Calculations with PBEsol in the unnamed plane-wave code are carried out at several values of the pressure until the shortest interatomic distance of Ga (Cmcm) lies within 0.005 Å of 2.391 Å. Calculations are available at the following settings only: -1, 0, 0.3, 1.5, 3, 5 and 7.5 GPa.

At 0 GPa, the starting point, the result is 2.481 Å.

The search has so far produced a value that is too high. Because pressure usually brings the atoms closer together, it proceeds to 3 GPa, where the result is 2.440 Å.

Drawing a straight line through the two latest results gives roughly 6.59 GPa. The run is made at 7.5 GPa, the nearest available, and returns 2.393 Å.

This falls within the tolerance of the target, so the search ends.